**Step by step: matching a target substitution energy among point defects in crystals that contain oxygen**

Which of these 10 point defects in crystals that contain oxygen has a substitution energy of 5.3 eV, to within 0.2 eV? To find out, we calculate the substitution energy for one candidate at a time, using PBEsol in Quantum ESPRESSO 7.5. For each candidate, the change in volume per atom is already known from earlier calculations. The table that follows lists them.

```
candidate  crystal structure                                                               defect  change in volume (%)
Na2TaO3                 C2/m                                           Ca-doped, cell of 36 atoms                 0.153
ScAlO3                   R32                                           Ge-doped, cell of 40 atoms                 1.620
Li3ClO                 Pm-3m                                            N-doped, cell of 40 atoms                 1.399
Cu2O                   Pn-3m                                           Co-doped, cell of 24 atoms                −0.421
ZrHfSi2O8              I-4m2                                           Al-doped, cell of 36 atoms                 1.163
SrLaGaO4                I4mm                                           Si-doped, cell of 35 atoms                −2.039
HfSi2SnO8              I-4m2                                            B-doped, cell of 36 atoms                −1.263
Sr2TiRuO6             P4/mmm                                            H-doped, cell of 40 atoms                −0.335
PbTiO3                  Pmm2  N-doped, +0.75% biaxial strain in the (100) plane, cell of 30 atoms                 0.508
MgZn3O4                I-42m                                           Ni-doped, cell of 32 atoms                −0.177
```

Let us use what is already known about point defects in crystals that contain oxygen. For these crystals, earlier results show that a larger change in volume per atom mostly comes with a higher substitution energy, and this helps us decide which candidate to try.

To begin, we calculate Ca-doped Na2TaO3 and obtain a substitution energy of −0.4 eV. Too low, so next comes Ge-doped ScAlO3 with a larger change in volume per atom of 1.620 %, giving 5.2 eV. This lies close enough to 5.3 eV, so the search ends with this crystal after two runs.